We look for the pressure that brings the lattice parameter a of KLaHfNbO6 (F-43m) to 8.0735 Å (tolerance 0.0030 Å), calculating with PBEsol in Quantum ESPRESSO. The available settings are 0, 1.5, 3 and 4.5 GPa, and no others.

The first run, at 3 GPa, gives 8.0525 Å. The value so far is too low. Since pressure usually shortens the lattice parameters, the next setting to try is 1.5 GPa. It gives 8.0728 Å. That is within the tolerance, so the search stops here.